The task is to pick, from 9 films with (100) faces that contain palladium, a crystal whose work function is 3.509 eV, give or take 0.030 eV. Each candidate is calculated in turn with PBEsol, using the unnamed plane-wave code. Earlier calculations give us the mean nearest-neighbour distance of every candidate. These values are collected in the following table.

```
candidate	crystal structure	film	mean nearest-neighbour distance (Å)
Co4Pd3(100)	–	10 Å, Pd at the surface	2.46
Co2Ni3Pd5Ge10(100)	–	9 Å, Co at the surface	2.36
GaPd2Sb(100)	Pmn2_1	5.6 Å	2.53
Co2Ni3Pd(100)	–	8 Å, Co at the surface	2.38
Hf10Hg2Pd3(100)	–	8 Å, Hg at the surface	2.84
Th5Mn4Pd6Si10(100)	–	10 Å, Mn at the surface	2.54
ZrPd7As2(100)	I4/mmm	8.1 Å	2.53
PdPtSn8(100)	C222	9.6 Å	2.69
Ga2Pd4BiSb(100)	–	7 Å, Bi at the surface	2.53
```

Earlier calculations on films with (100) faces that contain palladium show a trend that guides our choice: crystals of this kind with a larger mean nearest-neighbour distance mostly have a smaller work function.

First we take Th5Mn4Pd6Si10(100), for which the work function is 3.995 eV. To bring the value down, a crystal with a larger mean nearest-neighbour distance is needed. PdPtSn8(100), with a mean nearest-neighbour distance of 2.69 Å, gives 4.320 eV. Here the rule of thumb fails: PdPtSn8(100) takes us away from the target. The mean nearest-neighbour distance is a useful guide, but not the only thing that counts. We go on to the next step. Since the value exceeds the target, the next candidate should have a larger mean nearest-neighbour distance. The calculation for Hf10Hg2Pd3(100), whose mean nearest-neighbour distance is 2.84 Å, gives 3.524 eV. This lies close enough to 3.509 eV, so the search ends with this crystal after three runs.